Of 10 crystals of three elements, which reaches a band gap of 4.7 eV, within 0.3 eV? Calculations with HSE06 in the unnamed plane-wave code answer this, one candidate at a time. Structures were relaxed beforehand with PBEsol. The following table gives the known mean atomic mass of each candidate.

```
candidate	structure	mean atomic mass (u)
MnPtTe2	Pmma	126.3
Li2CO3	C2/m	12.3
Sr2SnO4	I4/mmm	51.1
LiAlO2	R-3m	16.5
Al2AsP	R3m	40.0
Hf2TiSe6	Immm	97.6
AuPd2Sn	P3m1	132.1
NbVO4	Cmmm	34.6
LuTaO4	P2_1	70.0
RuWO5	I4mm	52.1
```

Within crystals of three elements, earlier results show mean atomic mass and band gap mostly moving in opposite directions, a higher mean atomic mass with a smaller band gap. This guides the search.

LiAlO2 is calculated first and gives 8.3 eV.

Too high. Next is a crystal with a higher mean atomic mass: LuTaO4, at 70.0 u. It gives 4.8 eV.

That is close enough to the target, and this crystal is the one looked for.